Here we search for the biaxial strain in the (0001) plane that gives W2Mo2SeS7 (P3m1) a minimum direct gap of 1.140 eV, within 0.030 eV, using r2SCAN in GPAW. The structures themselves were relaxed with PBE+D3(BJ), not with the method used for the values. The choice is limited to -2, -1, 0, +1 and +2 %, the only settings at which runs can be made.

At −2 %, the first result is 1.424 eV.

The first result, taken at an end of the range, was too high. That leaves settings on one side only, so we go on with −1 %, which yields 1.274 eV.

From the last two runs, a linear estimate puts the target at about −0.1 %. At 0 %, the nearest available setting, the result is 1.133 eV.

This is within the tolerance, so the search stops here.